## Search over thickness of a hydrogen-capped film with (10-10) faces for the target ionisation energy of SiGe (wurtzite)

At which thickness of a hydrogen-capped film with (10-10) faces does the ionisation energy of SiGe (wurtzite) reach 4.54 eV, within 0.01 eV? We answer this with PBEsol calculations in VASP. The search is limited to the settings 6.8, 10.2, 13.6 and 16.9 Å.

A first run at 16.9 Å returns 4.26 eV. Because the first run already sits at an extreme setting and its value is too low, the search can only move in one direction. The next run takes 13.6 Å and yields 4.31 eV.

Since the last step did not go far enough, the next run lies beyond it, at 10.2 Å, and gives 4.39 eV. The result moves toward the target but falls short, so we continue to 6.8 Å and obtain 4.53 eV. The target of 4.54 eV is met within the tolerance, so no further run is needed.